Which of 11 crystals of space group P-4m2 has a band gap of 3.0 eV within 0.1 eV? To answer this, candidates were calculated one after another using HSE06 as implemented in the unnamed plane-wave code. The crystal structures had previously been relaxed with PBEsol.

The following table gives the known mean atomic mass for every candidate.

```json
[
  {"candidate": "AlGa2SbP4", "mean atomic mass (u)": 51.51},
  {"candidate": "NbAlO4", "mean atomic mass (u)": 30.65},
  {"candidate": "Y2I2NCl", "mean atomic mass (u)": 80.18},
  {"candidate": "Nb5VAs2", "mean atomic mass (u)": 83.16},
  {"candidate": "NbGaO4", "mean atomic mass (u)": 37.77},
  {"candidate": "LuNbO4", "mean atomic mass (u)": 55.31},
  {"candidate": "Hf3WO8", "mean atomic mass (u)": 70.61},
  {"candidate": "ZrTlCuN2", "mean atomic mass (u)": 77.43},
  {"candidate": "NbInO4", "mean atomic mass (u)": 45.29},
  {"candidate": "MnTlCuN2", "mean atomic mass (u)": 70.18},
  {"candidate": "ScTaO4", "mean atomic mass (u)": 48.32}
]
```

Previous results for crystals of space group P-4m2 show a general tendency for the band gap to be smaller when the mean atomic mass is higher, and candidates were chosen with this in mind.

The first calculation, for ScTaO4, yields a band gap of 4.2 eV. The value lies above the target. The next candidate, LuNbO4, has a higher mean atomic mass of 55.31 u and yields 3.0 eV. This crystal meets the requirement, and no further candidates were examined.